The question is which of 15 crystals that contain aluminium has a minimum direct gap of 1.3 eV, within 0.1 eV. We calculate the minimum direct gap for one candidate at a time, with revTPSS in VASP. We took the crystal structures from an earlier relaxation with PBEsol.

The following table gives the known mean atomic mass of the candidates.

```
candidate            mean atomic mass (u)
Al2Ga2B3As7 (I-4m2)                    54
Al2InAsP2 (P3m1)                       51
Al3GaIn2N6 (Cm)                        39
AlInTeC (R3m)                          70
NbAlPb2O6 (P4/mmm)                     63
Al5As4P (R3m)                          47
AlInO3 (R32)                           38
YSc2Al3N6 (Cm)                         29
AlAs (Pa-3)                            51
YAlN2 (R-3m)                           36
AlGaIn2O6 (Cm)                         42
AlGaIn2P4 (Cm)                         56
Al2GaInS6 (R3)                         43
Al5Sb2As2P (R3m)                       56
Sc3AlO6 (Cm)                           26
```

Among crystals that contain aluminium, a higher mean atomic mass mostly goes with a smaller minimum direct gap, as earlier results show. We use this to choose which candidate to calculate.

Run 1: YAlN2, which gives 2.1 eV. Too high. The next candidate should have a higher mean atomic mass, so we take Al2GaInS6, whose mean atomic mass is 43 u. Result: 2.1 eV. Since we are above the target, we move to a higher mean atomic mass. Al2InAsP2, at 51 u, gives 1.3 eV. The search is complete: this is the crystal we were after, found after three runs.